Finding the strain along [110] under uniaxial stress that gives Li2AlRh (F-43m) the right mean nearest-neighbour distance

This search looks for the strain along [110] under uniaxial stress that brings the mean nearest-neighbour distance of Li2AlRh (F-43m) to 2.5678 Å, to within 0.0010 Å, using r2SCAN in GPAW 26.7.0. Because runs can only be performed at 0, +1.2, +2.4 and +3.6 %, the question comes down to choosing among these settings.

To begin with, a run at 0 % gives 2.5868 Å.

The search began at the edge of the range, where the result turned out too high. That narrowed the options to settings on one side only, and the following run, with +1.2 %, gives 2.5799 Å.

A straight line through the last two runs reaches the target at about +3.3 %. The nearest available setting is +3.6 %, which gives 2.5674 Å.

That falls inside the tolerance, which brings the search to a close.